Exercise: searching crystals of space group R3m for a wanted minimum optical phonon frequency

The task is to find, among 11 crystals of space group R3m, a crystal whose minimum optical phonon frequency is 14.3 cm⁻¹. A deviation of 2.0 cm⁻¹ is allowed. The calculations use PBE+D3(BJ) in SIESTA 5.4.2, one crystal after another.

Each candidate's volume per atom is known from earlier calculations and is shown in the table.

| candidate | volume per atom (Å³) |
|---|---|
| GaIn4Sb3P2 | 30.196 |
| Cd2PI | 31.109 |
| InBSbP | 21.965 |
| InBAsP | 19.596 |
| Mg2PCl | 24.960 |
| GaInSb2 | 32.447 |
| MgGeN2 | 12.267 |
| Ga2TeSe | 27.749 |
| InSe | 29.790 |
| HgPbTeSe | 37.434 |
| RbLuAsI | 33.219 |

To choose, we look at earlier results for crystals of space group R3m. There, a lower minimum optical phonon frequency mostly goes with a larger volume per atom.

1. We start with GaInSb2. The result is 34.5 cm⁻¹.
2. Too high. We move to a larger volume per atom and choose HgPbTeSe (37.434 Å³). This gives 13.3 cm⁻¹.

This matches the target of 14.3 cm⁻¹, so this crystal is the answer.